## Finding the share of As replaced by P that gives Al3AgAs2Te2 (P-4m2) the wanted band gap

For Al3AgAs2Te2 (P-4m2), we want the share of As replaced by P at which its band gap equals 0.68 eV within 0.02 eV. Runs with TPSS in VASP settle this. Before these calculations, the structures were relaxed with a different method, HSE06. The settings available for the runs were 0, 25, 50, 75 and 100 %, and no others.

Our first run is at 50 %, and it comes out at 0.75 eV. This is too high, but a single point does not show the direction, so we make a second run at 100 %. The result is 0.63 eV. From the last two runs, a linear estimate gives about 79 %. We take the nearest available setting, 75 %, and obtain 0.69 eV. With this result inside the tolerance, we can stop the search.